Task: find the biaxial strain in the (010) plane that gives Zr2HfTiO8 (C222) a minimum direct gap of 3.61 eV, within 0.04 eV. The answer comes from MS2 calculations done in VASP. Before these calculations, the structures had been relaxed with PBEsol. Runs can only be done at -3, -1.5, 0, +1.5 and +3 %.

The first setting is +1.5 %, and it gives 3.20 eV. The result is too low, but a single run does not show the direction. The next run, at 0 %, gives 3.39 eV.

A straight line through the last two runs reaches the target at about -1.7 %. The nearest available setting is -1.5 %, which gives 3.58 eV. That meets the target within the tolerance, so the search finishes with three runs.